## Finding a crystal with a target bulk modulus among crystals of space group R3m

Among 10 crystals of space group R3m, I looked for one with a bulk modulus of 51.95 GPa (within 5.00 GPa), calculating candidates one by one with PET-OMat-S in UPET 0.3.1. From earlier calculations, the volume per atom is already available for all candidates:

| candidate | volume per atom (Å³) |
|---|---|
| Zn2AuPdGe2 | 18.7 |
| TiNi2Cu | 12.3 |
| Li4In2CoAg | 16.3 |
| Ta3VCrC5 | 10.3 |
| Si2Ge2Sn | 24.7 |
| LuMnCoO4 | 12.4 |
| GaInAs2 | 26.8 |
| SiGe3Sn3C | 23.9 |
| Cu4Ag3Pt | 14.6 |
| Fe2Co3Ni2Pt | 11.7 |

Among crystals of space group R3m, a larger volume per atom has generally gone together with a lower bulk modulus in earlier results. The selection here is guided accordingly.

Starting with Ta3VCrC5, the result is 275.35 GPa. Since the result is above the target, I chose a crystal with a larger volume per atom, namely GaInAs2 (26.8 Å³), which gave 51.37 GPa. This crystal is accordingly the one that was being looked for, and no further candidates need to be examined.